Which biaxial strain in the (001) plane gives Zr2HfTiO8 (Pm) the wanted volume per atom

I want the biaxial strain in the (001) plane at which Zr2HfTiO8 (Pm) has a volume per atom of 20.386 Å³, to within 0.040 Å³. To find it, I run PBE calculations in CP2K. The settings available to me are -3, -1.5, 0, +1.5 and +3 %, and nothing in between.

Starting at +3 %, I get 20.467 Å³.

The result is too high. I know that stretching a crystal usually gives it more volume, so the next setting is +1.5 %. It gives 20.360 Å³.

With this I have met the target of 20.386 Å³ after two runs.